Target: a lattice parameter a of 6.109 Å (tolerance 0.005 Å) for Li2Pd3SN8 (R-3m), adjusted through the share of Pd replaced by Pt. Method: PBE, the unnamed code. Calculations are available only at 0, 33.3, 66.7 and 100 %.

Starting at 66.7 %, the calculation gives 6.143 Å.

As the value is above the target and its dependence on the setting is not yet known, a further run was made at 0 %, yielding 6.100 Å.

With the target between the values at 0 % and 66.7 %, the next setting is 33.3 %. The result is 6.125 Å.

The target of 6.109 Å lies between the results for the neighbouring settings 0 % and 33.3 %, but neither is within the tolerance. The closest is 0 %, with 6.100 Å. Linear interpolation between the two results reaches the target at about 12 %.